We want to find, among 10 crystals of space group Pm, one with a minimum direct gap of 1.835 eV give or take 0.060 eV. Each candidate is calculated in turn using VASP with TPSS. The geometries going into these calculations come from a prior relaxation with PBEsol. We already have the mean atomic mass of all candidates. Here it is:

<table>
<tr><th>candidate</th><th>mean atomic mass (u)</th></tr>
<tr><td>Al3Ga2InSb6</td><td>88.81</td></tr>
<tr><td>WSnO5</td><td>54.65</td></tr>
<tr><td>Ta3SbO10</td><td>58.90</td></tr>
<tr><td>Si2SnPbO8</td><td>42.51</td></tr>
<tr><td>Si2Ge3SnN8</td><td>36.06</td></tr>
<tr><td>TaNbSb2O10</td><td>48.38</td></tr>
<tr><td>Si3Ge3N8</td><td>29.59</td></tr>
<tr><td>TaNbO5</td><td>50.55</td></tr>
<tr><td>HfSi2SnO8</td><td>40.11</td></tr>
<tr><td>Si2GeSnO8</td><td>31.29</td></tr>
</table>

For crystals of space group Pm, earlier calculations suggest that as mean atomic mass rises, minimum direct gap tends to fall. The choice of the next candidate follows this trend. Our first calculation is for WSnO5, with a result of 1.002 eV. That is too low, so we move to a crystal with a lower mean atomic mass: HfSi2SnO8, at 40.11 u. It gives 2.518 eV. The last two results, joined by a straight line, point to a mean atomic mass near 46.66 u. Running TaNbSb2O10, whose mean atomic mass of 48.38 u is the nearest among those left, gives 1.865 eV. This is the crystal we were looking for, and the search ends here.